The question in this section is which of 11 crystals of four elements has an effective hole mass of 1.892 mₑ, to within 0.060 mₑ. The effective hole mass was calculated one candidate at a time with vdW-DF2 in SIESTA 5.4.2. All structures had first been relaxed with PBEsol, and these relaxed structures were then used for the calculations.

For each of the candidates, the band gap is known from previous calculations. These values are given below.

| candidate | band gap (eV) |
|---|---|
| Hf2SnPb3O9 (P4/mmm) | 2.576 |
| SrSn2PbO6 (I-42m) | 1.454 |
| HfSiGe2O8 (C2/m) | 2.206 |
| Al2Ga2SnO8 (C2/m) | 2.721 |
| SrCaZr2O6 (Amm2) | 3.611 |
| Mg3HgTe3S (Pmm2) | 1.294 |
| Sc4AlInN6 (Cm) | 1.058 |
| Al2Ga2InP5 (R3m) | 1.235 |
| Y4Hf3TiO14 (R-3m) | 3.000 |
| SrZr2PbO6 (I-42m) | 3.511 |
| MgZnSi2N4 (Pc) | 3.895 |

For crystals of four elements, earlier results suggest that a larger band gap usually goes with a larger effective hole mass. This trend helped to decide which candidate to try next.

For the first candidate, Al2Ga2InP5, the effective hole mass is 0.317 mₑ. The value is below the target, so the next candidate has a larger band gap. This is SrZr2PbO6 (3.511 eV), which gives 1.892 mₑ. The result is within the tolerance of the target, which means this is the crystal being looked for. The search took two runs.